The minimum direct gap across crystals of space group P-4m2 that contain oxygen and the search for a match

We searched 8 crystals of space group P-4m2 that contain oxygen for a minimum direct gap of 2.96 eV (within 0.10 eV). The minimum direct gap of each candidate was computed in turn with rev-vdW-DF2 in VASP. Earlier calculations give the formation energy for every candidate, as summarised in the following table.

```
candidate  formation energy (eV/atom)
SiGeO4                        -2.1473
YTaO4                         -3.2927
TiGeO4                        -2.3769
Pb2SO                         -0.6069
ZrGeO4                        -2.5024
HfGeO4                        -2.5604
Ge2SO                         -0.3903
ZrHfO4                        -3.7100
```

Earlier work on crystals of space group P-4m2 that contain oxygen shows that their formation energy and minimum direct gap mostly move in opposite directions: a higher formation energy tends to mean a smaller minimum direct gap. This informs our choice.

The first candidate is Ge2SO, with a minimum direct gap of 0.31 eV. Being below the target, this calls for a candidate with a lower formation energy. HfGeO4, at -2.5604 eV/atom, gives 1.06 eV. The result falls short of the target, which points to a lower formation energy. We therefore take ZrHfO4 (-3.7100 eV/atom) and obtain 4.34 eV. Following a straight line through the previous two results, the target lies at a formation energy of about -3.2263 eV/atom. We therefore take YTaO4, whose formation energy of -3.2927 eV/atom is closest among the rest, and obtain 2.78 eV. None of the candidates left untried has a formation energy between -3.7100 eV/atom and -3.2927 eV/atom, which is where the results and the search rule place the crystal we want. We therefore close the search without a match. Of all the crystals computed, YTaO4 came nearest, at 2.78 eV.